This entry records a search among 12 crystals that contain germanium for one with a band gap of 5.282 eV, within 0.100 eV. Candidates are calculated one after another with HSE06, using VASP 6.6.1. Structural relaxation was carried out separately, with PBEsol, before these values were calculated. For each candidate, the mean atomic mass is known in advance:

```
candidate	mean atomic mass (u)
ZrGeO3 (cubic perovskite)	42.37
GeSn (zinc blende)	95.67
SiGe2PbO8 (P3m1)	42.38
Ge3Te2S (Cm)	84.19
Si3Ge5Sn2 (C2)	68.48
La2GePbO6 (P4/mmm)	65.36
SiGeSn2O8 (Imm2)	38.84
GeO2 (P6_322)	34.88
SiGeSn2O8 (P2/m)	38.84
Sc2GeS4 (I-4m2)	41.54
Si3Ge4Sn (P-43m)	61.69
Ge4SnTe3Se2 (Cm)	95.00
```

In earlier results for crystals that contain germanium, those with a higher mean atomic mass have mostly had a smaller band gap. This trend, which holds for crystals that contain germanium, is used to guide the choice.

The search starts with Si3Ge5Sn2, which gives 1.028 eV.

The result falls short of the target, so a crystal with a lower mean atomic mass is needed. GeO2, with 34.88 u, gives 5.257 eV.

This is the crystal being sought, so the search ends here.